The task is to find the biaxial strain in the (001) plane at which NiRuGe2 (P4/mmm) has a density of 9.22 g/cm³, within 0.02 g/cm³, using PBE in VASP. Calculations are available only at -1.5, 0, +1.5 and +3 %.

The first result, at +3 %, is 9.10 g/cm³. +1.5 % comes next and gives 9.23 g/cm³. It was chosen because the value so far is too low and stretching a crystal usually lowers its density. This is within the tolerance, so the search ends after two runs.